# Tuning the band gap of SnSiO4 (Cmmm) by biaxial strain in the (001) plane

Which biaxial strain in the (001) plane gives SnSiO4 (Cmmm) a band gap of 1.96 eV, within 0.01 eV? Runs with PW91 in Quantum ESPRESSO settle it. Only -1.5, -1, -0.5 and 0 % are available as settings for the runs.

At 0 %, the first result is 1.80 eV.

Since the first run, at an extreme setting, came out too low, the search can only move in one direction. -0.5 % is next and yields 1.88 eV.

The linear estimate from the last two runs is about -1.00 %, so the next run is at -1 %, the closest available setting: 1.96 eV.

The result is close enough to 1.96 eV, and the search ends here.